The density of Co2Ni3Si10 (R-3m) should come to 4.764 g/cm³, within 0.009 g/cm³. Runs with MACE-MPA-0 in MACE search for the biaxial strain in the (0001) plane that gives it. The only available settings are -1.6, -0.8, 0, +0.8 and +1.6 %.

A first run at 0 % yields 4.806 g/cm³. The value so far is too high. Since stretching a crystal usually lowers its density, the next run uses +1.6 %, which gives 4.716 g/cm³. The linear estimate from the last two runs is about +0.75 %, so the next run is at +0.8 %, the nearest setting: 4.761 g/cm³. The target, 4.764 g/cm³, is reached within tolerance, so the search ends here after three runs.